Which biaxial strain in the (110) plane gives NiO (rock salt) the wanted volume per atom

Finding the biaxial strain in the (110) plane at which the volume per atom of NiO (rock salt) is 9.00 Å³, within 0.02 Å³, took several rigid-ion Morse calculations in LAMMPS, which I describe below. Bear in mind that the calculations can be set up at -1.6, -0.8, 0, +0.8 and +1.6 % and at no other settings.

The first run, at 0 %, gave 9.19 Å³. Since the value was too high and stretching a crystal usually gives it more volume, the sensible next step was -0.8 %. It gave 9.10 Å³. A straight line through the last two runs reaches the target at about -1.69 %, and the nearest setting available is -1.6 %, which gave 9.00 Å³. Since this lies within the tolerance, the search was complete after three runs.